For Zr3HfN4 (C2/m), the question is which strain along [010] under uniaxial stress gives a volume per atom of 12.031 Å³ within 0.009 Å³. Each run is an r2SCAN calculation in VASP 6.6.1. The answer is limited to the computed settings, which are 0, +0.8, +1.6 and +2.4 %.

At 0 %, the starting point, the result is 11.927 Å³.

So far the value is too low. It is known that stretching a crystal usually gives it more volume. Accordingly +1.6 % is tried next and yields 12.014 Å³.

Right direction, not far enough: the next run is at +2.4 %, giving 12.057 Å³.

Neither +1.6 % nor +2.4 %, two neighbouring settings, gives a result within the tolerance, although the target of 12.031 Å³ lies between them. Setting +1.6 % is closer, with 12.014 Å³. The target would be reached at about +1.92 % on a straight line between the two.